The search covers 14 point defects in crystals that contain germanium, of which one with a maximum gap near the Fermi level of 2.841 eV, to within 0.100 eV, is required. Each candidate is calculated individually with PBEsol in Quantum ESPRESSO 7.5.

Previous calculations supply the following values of the distance to the site's neighbours for the candidates.

\begin{tabular}{lrrr}
\hline
candidate & crystal structure & defect & mean distance to neighbours (Å) \\
\hline
Sc2SiGeO7 & Cm & 4.76\% N & 1.73 \\
Ge3N4 & I-43d & Al-doped, cell of 28 atoms & 1.86 \\
Si3GeO8 & Immm & Al-doped, cell of 36 atoms & 1.86 \\
GeSnO4 & Cmmm & In-doped, cell of 24 atoms & 2.13 \\
SiGe5N8 & I-4 & 6.25\% S & 2.26 \\
Cd4SiGeO8 & P3m1 & 6.25\% F & 1.66 \\
CaGe2O5 & P-1 & 10\% Se & 2.38 \\
Ge3Sb2O9 & – & Si-doped, sheet, cell of 28 atoms & 1.63 \\
Si2Ge & P3m1 & Al-doped, cell of 24 atoms & 2.43 \\
Si3Ge & Cmcm & 4.17\% P & 2.37 \\
SiGeN2O & P2\_1 & 8.33\% S & 2.29 \\
Cu2GeO4 & I4\_1/amd & Sb-doped, cell of 28 atoms & 2.20 \\
Si2GeO6 & C2 & 25\% Al & 1.75 \\
SiGeO4 & I4\_1md & Al-doped, cell of 36 atoms & 1.88 \\
\hline
\end{tabular}

Among point defects in crystals that contain germanium, a larger distance to the site's neighbours has in earlier results mostly gone together with a smaller maximum gap near the Fermi level. The search draws on this tendency.

Sb-doped Cu2GeO4 is calculated first and gives 0.317 eV.

The result lies below the target. A candidate with a smaller distance to the site's neighbours is therefore selected, namely Sc2SiGeO7 with 4.76% N, at 1.73 Å, and its calculation yields 2.781 eV.

This crystal thus satisfies the criterion, and the search ends here.